Among 11 crystals of three elements, I want one whose maximum zone-centre phonon frequency without LO shift is 339.03 cm⁻¹, within 10.00 cm⁻¹. I run PBEsol in Quantum ESPRESSO 7.5, one candidate after another.

Each candidate's bulk modulus, taken from earlier calculations, is shown below.

```
candidate          bulk modulus (GPa)
ZnAl2Se4 (I-4)                  42.80
Al2TeC (P-4m2)                  92.70
B4AsN3 (P-43m)                 268.53
Na3AgO (Pm-3m)                  30.90
Sc2GaN3 (I4/mmm)               211.14
Y2ScN3 (Immm)                  180.88
HfNbC (R3m)                    184.87
CaFe2As2 (I4/mmm)              105.20
LiGa2Pt (Heusler)              119.68
NaMgAs (P4/nmm)                 34.94
K4CdSb2 (R-3m)                  13.80
```

My choice follows earlier results for crystals of three elements, in which the maximum zone-centre phonon frequency without LO shift is mostly higher where the bulk modulus is higher. I begin with B4AsN3 and get a maximum zone-centre phonon frequency without LO shift of 1139.05 cm⁻¹. The result is above the target, so the next pick has a lower bulk modulus. That is Na3AgO, with 30.90 GPa, and it gives 343.34 cm⁻¹. That is the crystal sought. I needed two runs to find it.